**Crystals that contain tellurium and their minimum direct gaps: finding the one we needed**

Here the task was to find, among 16 crystals that contain tellurium, a crystal with a minimum direct gap of 1.8 eV (tolerance 0.1 eV). We worked through them one by one with HSEsol calculations in VASP 6.6.1. We did not relax the structures in these runs. That had been done beforehand with PBE+D3(BJ). The table below gave the mean atomic mass of each candidate, known before the search started.

```
candidate    structure  mean atomic mass (u)
BiSb3Te2Se4         Pm                114.53
Mo4TeSe7            Pm                 88.68
InTe          P6_3/mmc                121.21
Sb2Te2Se           R3m                115.54
BiSbTeSe2          R3m                123.26
BiSb3Te6            Pm                133.99
MoTeS           P6_3mc                 85.20
WMoTe2Se2        P-6m2                115.49
W2TeSe3           Pmm2                122.03
Al2TeSe            R3m                 65.13
Bi2Te2O         P4/nmm                137.83
BiSbTe3           P2/m                142.71
Sb2TeSe2          R-3m                105.81
WTeS               R3m                114.50
CuTe2Br         P2_1/c                 99.66
Bi3SbTe4Se2         Cm                141.70
```

The choice was guided by earlier results for crystals that contain tellurium, where those with a higher mean atomic mass mostly had a smaller minimum direct gap.

The search began with W2TeSe3, at 1.3 eV. It was too low, so we went for a crystal with a lower mean atomic mass. That was Sb2TeSe2, at 105.81 u, and it came out at 0.4 eV. For Sb2TeSe2 the value went the wrong way, which showed that mean atomic mass did not tell the whole story. The search continued. With the result below the target, we chose MoTeS, which had a lower mean atomic mass at 85.20 u, and got 1.8 eV. That result met the target, and we were done after three runs.